To find the pressure at which La2PdO4 (I4/mmm) has a density of 7.407 g/cm³ (within 0.020 g/cm³), calculations were run with PET-OMat-S using UPET 0.3.1. The data set contains runs for 0, 2, 4, 6 and 8 GPa, and for no other settings.

The first setting tried is 2 GPa, and the result is 7.154 g/cm³. We know that pressure raises the density. With the value so far too low, the next run is placed at 6 GPa. It gives 7.367 g/cm³. The direction was right, but the step was too short. The next run, at 8 GPa, gives 7.466 g/cm³. The results for 6 GPa and 8 GPa bracket the target of 7.407 g/cm³. These are neighbouring settings, and neither gives a result inside the tolerance. The best available is 6 GPa, which gives 7.367 g/cm³. Drawing a straight line between the two results, the target would be reached at about 6.8 GPa.